Finding the pressure that gives GaBPN (P3m1) a chosen volume per atom

At which pressure does the volume per atom of GaBPN (P3m1) reach 11.834 Å³, within 0.070 Å³? Calculations with PBE in Quantum ESPRESSO answer this. The possible settings are 0, 5, 10 and 15 GPa. Values between them were not calculated.

A first calculation at 0 GPa yields 12.020 Å³. So far the value was too high. The search moved to 5 GPa because pressure lowers the volume per atom. This run gave 11.663 Å³. The results for 0 GPa and 5 GPa lie on either side of the target of 11.834 Å³. These two settings are neighbours, so no setting between them is available. Neither result is within the tolerance. The nearer one is 5 GPa, at 11.663 Å³. A straight line between them gives about 2.6 GPa.